Among 9 crystals of three elements, we calculate the effective hole mass of one candidate at a time with vdW-DF in SIESTA, looking for one within 0.1 mₑ of 0.4 mₑ. The atomic positions and cell shapes come from an earlier relaxation with PBEsol. We can start from earlier results, which give the following values of minimum direct gap for the candidates.

| candidate | minimum direct gap (eV) |
|---|---|
| Mg4ZnO5 (R-3m) | 3.803 |
| Si3SnO8 (P2/m) | 3.015 |
| MgSiO3 (C2/m) | 5.089 |
| VAlO4 (I4_1/a) | 2.033 |
| Na3LiS4 (P-6m2) | 1.337 |
| HfSnS4 (Imma) | 0.397 |
| ScInN2 (P3m1) | 0.719 |
| K4PdPt (R-3m) | 1.013 |
| Zn4CdO5 (Cm) | 0.727 |

Earlier results for crystals of three elements offer a useful guide: those with a larger minimum direct gap mostly have a larger effective hole mass as well.

VAlO4 goes first, and its effective hole mass comes out at 1.6 mₑ.

The value lies above the target. A crystal with a smaller minimum direct gap should help, so ScInN2 (0.719 eV) is next, giving 1.0 mₑ.

The result is above the target, so we turn to a crystal with a smaller minimum direct gap, namely HfSnS4 (0.397 eV), which gives 0.4 mₑ.

This is the crystal we were looking for.